## Searching crystals of space group P-4m2 for a crystal with the wanted degree of spin polarisation near the Fermi level

The question is which of 9 crystals of space group P-4m2 has a degree of spin polarisation near the Fermi level of 13 %, within 3 %. I calculate the degree of spin polarisation near the Fermi level with r2SCAN in the unnamed plane-wave code, one candidate at a time. Here is the known mean atomic mass of every candidate.

```
candidate    mean atomic mass (u)
ZnCuO2                         40
V2AgSb3                        96
Fe3Cu3Sb2                      75
V2Zn5Fe                        61
MnTlCuN2                       70
TiNbO4                         34
Co3Cu3Sb2                      76
TiTaO4                         49
Sc2Fe3Ru3C2                    58
```

I let earlier results for crystals of space group P-4m2 guide the choice. In those, the degree of spin polarisation near the Fermi level is mostly lower where the mean atomic mass is higher.

For TiNbO4, the first candidate, the degree of spin polarisation near the Fermi level comes out at 97 %. That is too high, so I take a crystal with a higher mean atomic mass next: V2AgSb3, whose mean atomic mass is 96 u. It gives 14 %. This meets the target 13 % within the tolerance, and the search ends with this crystal.